Among 14 crystals that contain tin, one with a formation energy of -0.713 eV/atom within 0.100 eV/atom is sought. Candidates are calculated one after another using LDA in VASP.

The table below lists the volume per atom of each candidate, taken from earlier calculations.

| candidate | structure | volume per atom (Å³) |
|---|---|---|
| RhSn2 | fluorite | 20.62 |
| Au2PdSn | Heusler | 17.09 |
| SiGeSn2Te8 | P-42m | 30.70 |
| TiSnTe2S2 | Pm | 24.82 |
| GeSn2C | R3m | 21.30 |
| Zr4CdSnC2 | P-6m2 | 17.38 |
| Mn2MoSnO7 | Cm | 13.35 |
| Mg2Ti3SnO10 | Cm | 11.46 |
| TiSnPb2O6 | Pmm2 | 12.77 |
| Ga2Cd3SnO8 | Cm | 12.46 |
| Ge3Sn | P3m1 | 24.93 |
| Pt3SnS4 | Pmmm | 19.75 |
| CaSnO3 | cubic perovskite | 12.68 |
| CoAuSn2 | Imm2 | 18.69 |

For crystals that contain tin, previous results show a higher formation energy in most cases where the volume per atom is larger. This relation directs the search.

For the first candidate, CaSnO3, the calculation gives -2.469 eV/atom.

A result below the target calls for a crystal with a larger volume per atom. The next candidate, GeSn2C (21.30 Å³), gives 0.670 eV/atom.

A straight line through the last two results places the target at a volume per atom of about 17.50 Å³. Of the remaining candidates, Zr4CdSnC2 comes closest (17.38 Å³) and gives -0.752 eV/atom.

The result matches the target of -0.713 eV/atom within the tolerance, so this is the crystal that was looked for.